Among 10 sheets that contain aluminium, I searched for the one whose ionisation energy is 5.502 eV, with a tolerance of 0.040 eV. I calculated the ionisation energy for each candidate in turn using LDA in CP2K. The following table shows the band gap of the candidates, as known from earlier calculations.

```
candidate          form  band gap (eV)
Al2GaSe2S  single layer            2.1
AlP        single layer            2.2
AlBP2      single layer            1.6
AlTe       single layer            1.5
AlBN2      single layer            4.1
AlCl3      single layer            5.5
AlBSb2     single layer            0.9
Al2TeSe        2 layers            1.4
AlBAs2     single layer            1.5
Al3Se2S    single layer            2.0
```

My choice was guided by a trend in earlier results for sheets that contain aluminium: those with a larger band gap mostly also have a higher ionisation energy.

The search started with Al2TeSe, whose ionisation energy turned out to be 5.398 eV.

To bring the result up, I went to AlBP2, which has a larger band gap (1.6 eV). Its result was 5.465 eV.

That meets the target of 5.502 eV within the tolerance, so this is the crystal I wanted, found after two runs.